SiGeSn2 (P-4m2): uniaxial stress against strain along [110] under uniaxial stress

We search for the strain along [110] under uniaxial stress that brings the uniaxial stress of SiGeSn2 (P-4m2) to -0.547 GPa. The tolerance is 0.060 GPa. All runs use PBE in VASP. Calculations can be done for -1, -0.5, +0.5 and +1 % and for no other setting.

We start at +0.5 %. The result is 0.291 GPa.
The current value is too high. The next setting follows from physics, because more stretching needs more tensile stress. We choose -1 %. It yields -0.559 GPa.
This result meets the target. The search stops after two runs.
Between the runs, the interpolated setting for exactly -0.547 GPa is about -0.979 %.